# Setting the volume per atom of AlInP2 (P-4m2) by way of the biaxial strain in the (001) plane

The target for AlInP2 (P-4m2) is a volume per atom of 22.80 Å³, within 0.03 Å³. The setting to find is the biaxial strain in the (001) plane, and PET-MAD-S 1.6 calculations in UPET are used for it. Only a fixed set of settings can be run here: -0.8, 0, +0.8 and +1.6 %.

A first run at 0 % comes out at 22.97 Å³.
We are too high at the moment. Since stretching a crystal usually gives it more volume, −0.8 % is the sensible next step. It comes out at 22.79 Å³.
Good enough. The search is finished.